For NbFePb2O6 (P4/mmm), the question is which biaxial strain in the (100) plane brings the density to 8.09 g/cm³ within 0.01 g/cm³. Calculations with SevenNet-0 in SevenNet were used to find out. Because the available runs cover just -1, -0.5, 0, +0.5 and +1 %, the question can only be answered to the resolution of these settings.

I started at 0 %, which gives 8.20 g/cm³. It is known that stretching a crystal usually lowers its density. As the result up to this point was too high, this pointed towards +0.5 %, which gave 8.14 g/cm³. A linear estimate based on the last two runs gives about +0.92 %. The nearest available setting is +1 %, and there the result is 8.09 g/cm³. As this falls within the tolerance, no further runs were needed.